# Finding the strain along [0001] under uniaxial stress that gives GaCuO2 (R-3m) a chosen isotopically pure lattice thermal conductivity at 300 K

For GaCuO2 (R-3m) we are looking for the strain along [0001] under uniaxial stress that gives an isotopically pure lattice thermal conductivity at 300 K of 22.1 W/(m K), with a tolerance of 0.1 W/(m K). The calculations use PET-OMat-S+D3(BJ) in UPET 0.3.1. The list of possible settings is short: 0, +1.2, +2.4 and +3.6 %. Nothing outside that list can be run.

The first run is at 0 %, and it gives 22.7 W/(m K). Starting at the edge of the available settings gave a value above what we want. Nothing lies past that edge, so the search can only continue inward, with +1.2 %. That run gives 22.6 W/(m K). Closer, but not there yet. Going further, to +2.4 %, gives 22.1 W/(m K). That is within the tolerance, and the search stops after three runs.